## Selection from crystals that contain zinc by minimum direct gap

The task is to find, among 12 crystals that contain zinc, a crystal with a minimum direct gap of 3.749 eV, within 0.100 eV. Candidates are calculated one at a time with WC in SIESTA.

The formation energy of each candidate is known from earlier calculations and is listed below.

| candidate | formation energy (eV/atom) |
|---|---|
| ZnTe (zinc blende) | −0.2525 |
| ZnCdGeO4 (Imma) | −1.4170 |
| ZnCdTeSe (R3m) | −0.4280 |
| Mg2Zn2SeS3 (P3m1) | −1.0808 |
| VZn3N3 (P6_3/mmc) | −0.4932 |
| Zn2AlInO5 (P6_3/mmc) | −2.0130 |
| Zn7Te5SeS (Cm) | −0.3869 |
| Zn5Se4S (I-4m2) | −0.6230 |
| ZnCu2GeSe2S2 (Pmn2_1) | −0.3536 |
| Mg2Zn3Se2S3 (R3m) | −0.9423 |
| HfZnO3 (R-3) | −2.7564 |
| TiZn2GeO6 (R3) | −2.1776 |

Among crystals that contain zinc, those with a higher formation energy have mostly had a smaller minimum direct gap in earlier results, and the search uses this as a guide.

The first candidate is ZnCdTeSe, with a calculated minimum direct gap of 0.716 eV. Too low. Moving to a lower formation energy, the next candidate is HfZnO3 (−2.7564 eV/atom), with a result of 4.340 eV. A straight line through the last two results puts the target at a formation energy of about −2.3767 eV/atom. Of the remaining candidates, TiZn2GeO6 comes nearest (−2.1776 eV/atom) and gives 2.941 eV. Outcome of the screening: no match. Expected range of formation energy, from the results and the search rule: −2.7564 eV/atom to −2.1776 eV/atom. Untried candidates in that range: none. Closest computed value: 4.340 eV, for HfZnO3.